The question is which of 14 crystals of space group P3m1 has an effective electron mass of 0.790 mₑ, within 0.030 mₑ. The effective electron mass is calculated for one candidate at a time with r2SCAN in the unnamed plane-wave code. Prior to these calculations, the geometries were relaxed using another method, PBEsol.

The following table lists the previously calculated band gap of each candidate.

```
candidate	band gap (eV)
Zn2CdHgS4	1.256
Sc3GaIn2N6	1.259
HfSiSn2O8	3.527
ZrSiSn2O8	3.600
ZnCdTe2	1.357
AlGa2BN4	3.345
CdZnS2	1.827
Al2InAsP2	1.692
In6AsP5	0.804
ZnCd7Te8	1.347
AlGa2BP4	0.914
ScAl2Ga3As6	1.171
TiSiSn2O8	3.727
Pb3TeSeS	0.683
```

Since earlier results for crystals of space group P3m1 show that a larger effective electron mass is mostly found together with a larger band gap, the candidates were chosen accordingly.

HfSiSn2O8 was calculated first and gives 0.696 mₑ.

The value is too low. A candidate with a larger band gap, TiSiSn2O8 at 3.727 eV, was calculated next and yields 0.763 mₑ.

This crystal meets the tolerance and is the one that was looked for.